## Finding the pressure that gives LuTaO4 (P-4m2) the volume per atom we want

Which pressure gives LuTaO4 (P-4m2) a volume per atom of 11.07 Å³, to within 0.03 Å³? We find out by calculating with PET-OMAD-S in UPET 0.3.1. The runs are limited to 0, 1.5, 3, 4.5 and 6 GPa, and nothing in between.

Our first try is at 1.5 GPa, and it comes out at 10.99 Å³.
Right now we are too low. Here the physics helps: pressure lowers the volume per atom. That points us to 0 GPa, which gives 11.09 Å³.
We now hit 11.07 Å³ within the tolerance, which finishes the search after two runs.